Here the task was to find, among 14 crystals of four elements, a crystal with a formation energy of -0.61 eV/atom (tolerance 0.06 eV/atom). We worked through them one by one with PBE calculations in the unnamed plane-wave code.

From earlier calculations we already had the volume per atom of each candidate, listed below.

| candidate | volume per atom (Å³) |
|---|---|
| TaNbVSi6 (P2) | 14.1 |
| ZnCd2HgSe4 (Cm) | 28.3 |
| Tl3AsSeS2 (Cm) | 30.1 |
| ZrMn2WO8 (Amm2) | 13.9 |
| Li2Mn3CdO8 (R-3m) | 11.5 |
| AlGa4InAs6 (C222) | 24.6 |
| AlInCuO4 (R3m) | 11.5 |
| Al2Ga3InN6 (P3m1) | 12.1 |
| WMoSi2Ge2 (Cmmm) | 14.5 |
| LaYNi2C4 (Pmm2) | 13.2 |
| NiPtRu2Si8 (R3m) | 15.0 |
| FeRuBi2O6 (R3) | 12.8 |
| NiPt7Si7Ge (Pm) | 15.2 |
| AlIn2SbN4 (I-4) | 15.3 |

Among crystals of four elements, earlier results showed a larger volume per atom mostly going with a higher formation energy, and that guided which candidate we picked. We started with Tl3AsSeS2, which gave -0.32 eV/atom. It was too high, so we went for a crystal with a smaller volume per atom. That was ZnCd2HgSe4, at 28.3 Å³, and it came out at -0.53 eV/atom. Since the result was above the target, we moved to a smaller volume per atom and took AlGa4InAs6 (24.6 Å³), which gave -0.35 eV/atom. The result for AlGa4InAs6 moved away from the target, against the rule of thumb, so volume per atom was not all that mattered. We went on with the search. With the result above the target, we chose NiPt7Si7Ge, which had a smaller volume per atom at 15.2 Å³, and got -0.62 eV/atom. That matched the target of -0.61 eV/atom, and the search ended after four runs.